Selection of a crystal from films that contain arsenic for a set band gap

A search was made among 10 films that contain arsenic for a band gap of 1.23 eV, within 0.04 eV, with each candidate calculated in turn using PBE in VASP 6.6.1. Earlier calculations had already provided the mean nearest-neighbour distance for each candidate, as shown below.

\begin{tabular}{lrrr}
\hline
candidate & crystal structure & film & mean nearest-neighbour distance (Å) \\
\hline
Al5As2P3(100) & – & 8 Å, As at the surface & 2.37 \\
Cu2As(001) & P4/nmm & 11.9 Å & 2.54 \\
Ga5As4P(11-20) & R3m & 8.1 Å & 2.44 \\
ScAsO4(110) & I4\_1/amd & 4.8 Å & 1.79 \\
Al3Ga2Sb2As3(010) & Cm & 8.4 Å & 2.51 \\
Al6As5P(10-10) & P31m & 6.0 Å & 2.43 \\
SrZn2As2(11-20) & P-3m1 & 6.4 Å & 2.62 \\
Al3In2Sb4As(11-20) & R3m & 6.7 Å & 2.67 \\
Ga2AsP(110) & Pmc2\_1 & 10.3 Å & 2.38 \\
In3As2P(11-20) & P3m1 & 6.5 Å & 2.62 \\
\hline
\end{tabular}

The choice of candidates was guided by earlier results for films that contain arsenic, in which the band gap was mostly smaller where the mean nearest-neighbour distance was larger.

Starting with Al5As2P3(100), the calculation gave 1.35 eV.

Being too high, the result led to the choice of Ga2AsP(110), a crystal with a larger mean nearest-neighbour distance of 2.38 Å, which yielded 1.24 eV.

The value agreed with the target of 1.23 eV, so this crystal was taken as the one sought.